At which strain along [0001] under uniaxial stress does the density of InAlN2 (R3m) come to 5.474 g/cm³, within 0.004 g/cm³? I tried to answer this with PET-OMAD-S calculations in UPET. Only the following settings could be computed: -1.6, -0.8, 0, +0.8 and +1.6 %.

I started at 0 % and got 5.452 g/cm³. So far the value was too low. It is well established that stretching a crystal usually lowers its density, so the next setting to try was -1.6 %, and it gave 5.497 g/cm³.

A straight line through the last two runs reaches the target at about -0.78 %. The nearest setting available is -0.8 %, and it gives 5.475 g/cm³. That result lies within the tolerance, so three runs were all it took.